Here the task was to find, among 13 crystals that contain silicon, a crystal with a shear modulus of 52 GPa (tolerance 3 GPa). We worked through them one by one with PET-OMat-S calculations in UPET.

The table below gave the formation energy for every candidate, taken from earlier calculations.

| candidate | structure | formation energy (eV/atom) |
|---|---|---|
| Ni3Ru2Si10 | Immm | −0.36 |
| ZrWSi2Ge2 | Amm2 | −0.19 |
| Ti4Si3Ge | P2/m | −0.52 |
| Ta3Co2NiSi3 | P3m1 | −0.32 |
| CoPt2RuSi8 | P2/m | −0.43 |
| CoCuSi4 | R-3m | −0.15 |
| IrRuSiGe | Pmn2_1 | −0.44 |
| Co2Ni2Si7Ge | Fmm2 | −0.38 |
| Si7Sn | P-43m | 0.08 |
| PtIrSi | half-Heusler | −0.67 |
| Si3Sn4Pb | Cm | 0.21 |
| SiGePb2 | C2/m | 0.26 |
| FeNi3Si8 | Cmmm | −0.38 |

Earlier work on crystals that contain silicon had shown that a higher formation energy mostly meant a lower shear modulus, so we chose accordingly. Our first calculation was for SiGePb2 and gave a shear modulus of 4 GPa. Since the result was below the target, we moved to a lower formation energy and took Ta3Co2NiSi3 (−0.32 eV/atom), which gave 63 GPa. From the last two results, a straight line gave about −0.21 eV/atom as the formation energy to aim for. Among the remaining crystals ZrWSi2Ge2 was closest, at −0.19 eV/atom, and it gave 94 GPa. The result for ZrWSi2Ge2 moved away from the target, against the rule of thumb, so formation energy was not all that mattered. We went on with the search. Since the result was above the target, we moved to a higher formation energy and took Si3Sn4Pb (0.21 eV/atom), which gave 27 GPa. We drew a straight line through the last two points, which hit the target at a formation energy of about 0.06 eV/atom. The closest remaining candidate was Si7Sn (0.08 eV/atom), and it came out at 51 GPa. That result met the target, and we were done after five runs.